The goal is to find the shear strain between [001] and [110] at which the phonon-limited electron mobility at 300 K for Mg2Si (antifluorite) comes to 527.13 cm²/(V s), within 3.00 cm²/(V s). I ran r2SCAN calculations in VASP 6.6.1 at several settings. For the mobility, the bands were fitted to HSE06 in VASP, and the electron–phonon couplings come from a GGA in Quantum ESPRESSO. Runs are limited to 0, +1.5, +3 and +4.5 %, and no other settings are available.

The first setting tried is +4.5 %, which gives 483.12 cm²/(V s).

That first value was too low, and because it came from the setting at the edge of the range, there's just one direction left to try. +1.5 % came next and gave 525.38 cm²/(V s).

Good enough, as it's inside the tolerance, and the search ends there.